## Adjustment of the density of Na2Se (antifluorite) through the share of Na replaced by K

Runs at different values of the share of Na replaced by K were performed with PBEsol in VASP in order to bring the density of Na2Se (antifluorite) to 2.42 g/cm³, within 0.01 g/cm³. The set of settings for which runs are possible is limited to 0, 12.5, 50, 87.5 and 100 %.

A first run at 0 % gives 2.68 g/cm³. A value that was too high was obtained at the extreme setting used first, so that only one side of the range was left to be searched. The calculation with 12.5 % gave 2.62 g/cm³. The straight line through the two latest values crosses the target at roughly 54 %. Accordingly, 50 % is chosen as the nearest available setting, and 2.46 g/cm³ is obtained. Since the last step was in the right direction but insufficient, the setting is moved on to 87.5 %, giving 2.39 g/cm³. The target of 2.42 g/cm³ lies between the results for 50 % and 87.5 %, which are neighbouring settings, but neither result is within the tolerance. The closest is 87.5 %, with 2.39 g/cm³. Linear interpolation between the two results reaches the target at about 71 %.